The pressure at which ScAl2BiO6 (I-42m) reaches a target band gap

The question was at which pressure the band gap of ScAl2BiO6 (I-42m) comes to 2.816 eV, within 0.004 eV. We answered it with PBE calculations in CP2K. All structures were first relaxed with LDA, a method other than the one used here. The calculations are limited to 0, 2.5, 5, 7.5 and 10 GPa.

The initial run at 0 GPa resulted in 2.782 eV.

At the end of the range, the first run fell short of the target. This leaves only settings on one side as candidates. We therefore turn to 5 GPa. It gives 2.829 eV.

A straight line through the last two runs reaches the target at about 3.6 GPa. The nearest available setting is 2.5 GPa, which gave 2.807 eV.

No available setting meets the tolerance. The results for 2.5 GPa and 5 GPa, two adjacent settings, lie on either side of 2.816 eV. The better of these is 2.5 GPa, giving 2.807 eV. Interpolating linearly between them, the target would be reached at about 3.5 GPa.